For BaLa2HfO6 (P2_1/c), the mean nearest-neighbour distance depends on the thickness of a film with (001) faces. Using PBEsol in Quantum ESPRESSO, we search for the thickness of a film with (001) faces that gives 2.183 Å, within 0.001 Å. Consider only 4.4, 8.7, 13.1 and 17.4 Å, since runs at any other setting are not possible here.

We begin at 8.7 Å and obtain 2.171 Å. Since the value is too low and one run does not fix the direction, a second point is taken at 4.4 Å. It gives 2.160 Å. We reverse direction and calculate at 13.1 Å, obtaining 2.179 Å. Right direction, too small a step. At 17.4 Å the calculation gives 2.183 Å. This meets the target of 2.183 Å within the tolerance. The search ends after four runs.